At what pressure does the mean nearest-neighbour distance of In2Se3 (R3m) reach 2.5650 Å, within 0.0006 Å? We answer this with calculations using r2SCAN+D3(BJ) in VASP. Only the following settings are available for runs: 0, 0.5, 1 and 1.5 GPa.

Starting at 0 GPa, we find 2.5730 Å.

The value so far is too high. Since pressure usually brings the atoms closer together, the next setting should be 0.5 GPa. The run at 0.5 GPa gives 2.5693 Å.

The linear estimate from the last two runs is about 1.08 GPa. The nearest setting we can use is 1 GPa, and it yields 2.5652 Å.

The value falls within the tolerance, so no further runs are needed. In all, the search took three runs.